### KBr (rock salt): finding the pressure that gives a chosen lattice parameter a

Which pressure brings the lattice parameter a of KBr (rock salt) to 6.24 Å, within 0.02 Å? Calculations with r2SCAN, carried out in VASP, settle this. Only the settings 0, 1, 2 and 4 GPa can be computed.

At 0 GPa, the calculation yields 6.61 Å. The value so far is too high. It is known that pressure usually shortens the lattice parameters. The next setting is therefore 1 GPa, on the side this points to. It gives 6.49 Å.

A straight line through the last two runs reaches the target at about 3.1 GPa. The nearest available setting is 4 GPa, and it gives 6.25 Å. This meets the target of 6.24 Å within the tolerance. The search stops after three runs.